**Setting the density of states near the Fermi level of V2MoS6 (P4_2/mnm) by pressure**

This search finds the pressure that gives V2MoS6 (P4_2/mnm) a density of states near the Fermi level of 0.663 states/eV per atom, within 0.005 states/eV per atom. Each run is an r2SCAN calculation in GPAW. No setting other than 0, 5, 10 and 15 GPa can be run.

The search starts at 0 GPa, which gives 0.704 states/eV per atom. The opening run, at an extreme setting, gave too high a value. That leaves settings on a single side. Next is 5 GPa, with a result of 0.661 states/eV per atom. The value falls within the tolerance, and no further runs are needed. An interpolation between runs puts the setting for exactly 0.663 states/eV per atom near 4.77 GPa.